The aim is to find the biaxial strain in the (001) plane at which the minimum direct gap of Mg2ZnO3 (I4/mmm) reaches 5.21 eV, within 0.01 eV. Calculations with HSE06 in VASP are used to answer this. All crystals were first relaxed with PBEsol, and the calculations were then performed on the relaxed structures. Only the settings -0.75, 0, +0.75 and +1.5 % were available for the runs.

We start at 0 %, where the calculation yields 5.14 eV.

This is too low, and a single run does not show which direction to go, so a second run is made at -0.75 %. It gives 5.21 eV.

The result lies within the tolerance, and the search is complete after two runs.